## Search among crystals of space group Imm2 for a target minimum direct gap

Target: minimum direct gap of 0.68 eV (tolerance 0.05 eV). Candidates: 9 crystals of space group Imm2. Method: LDA, SIESTA 5.4.2, one candidate per run.

Each candidate is listed with its known mean atomic mass.

```
candidate,mean atomic mass (u)
AlB7P8,21.90
Al2GaSb3,81.49
AlGa2As3,65.20
AlIn2N3,49.77
Cd3Te2Se,111.90
ZnCd2Te2S,96.24
AlGa2Sb3,88.62
AlGa2P3,43.23
AlGa2N3,34.74
```

Among crystals of space group Imm2, a higher mean atomic mass has mostly gone with a smaller minimum direct gap in earlier results, and the search uses this. AlGa2N3 is calculated first. Result: 2.79 eV. Too high. Next candidate with a higher mean atomic mass: Cd3Te2Se (111.90 u), result 0.54 eV. This is too low, so a crystal with a lower mean atomic mass is next: ZnCd2Te2S, with 96.24 u. It gives 0.66 eV. Search complete: this crystal meets 0.68 eV.